**Finding the pressure that gives TiRu (CsCl type) the volume per atom I want**

The aim is to locate the pressure for which the volume per atom of TiRu (CsCl type) comes to 13.807 Å³ within 0.020 Å³, using PBEsol in ABINIT. Keep in mind that the available settings are limited to 0, 2, 4 and 6 GPa.

The search begins at 0 GPa, which gives 14.160 Å³. Because pressure lowers the volume per atom, a result that is too high points toward 4 GPa. Running that setting gives 13.925 Å³. A linear estimate from the last two results points to roughly 6.0 GPa. Running at 6 GPa, the nearest setting to that, gives 13.815 Å³. That meets the target within the tolerance, so we can stop here.

The table below lists every run from the steps above, in the order they were carried out.

\begin{tabular}{lr}
\hline
pressure (GPa) & volume per atom (Å³) \\
\hline
0 & 14.160 \\
4 & 13.925 \\
6 & 13.815 \\
\hline
\end{tabular}